Problem: find one of 12 crystals of space group P3m1 with a longitudinal speed of sound of 9.1 km/s, allowing 0.1 km/s. Calculations use PBEsol in VASP, one candidate at a time. The mean atomic mass is already known for each candidate:

```
candidate   mean atomic mass (u)
In4SbAs3                   100.7
Cd3HgSeS3                   89.1
AlGaIn2P4                   56.3
Ge2PbC3                     64.7
Al3CoCu                     40.7
Al4PN3                      22.6
TaVC                        81.3
Zn2SeS                      60.4
Si5Sn                       43.2
Al6Sb3As2P                  59.0
GaIn2AsP2                   72.7
Al2BAs2P                    40.9
```

In earlier results for crystals of space group P3m1, crystals with a higher mean atomic mass mostly have a lower longitudinal speed of sound. This rule, which applies to crystals of space group P3m1, directs the search.

1. For Al6Sb3As2P, the first candidate, the calculation gives 5.3 km/s.
2. The result is below target, so a lower mean atomic mass is called for. Al4PN3 has 22.6 u and comes out at 9.1 km/s.

Al4PN3 meets the target with 9.1 km/s. The search took two runs.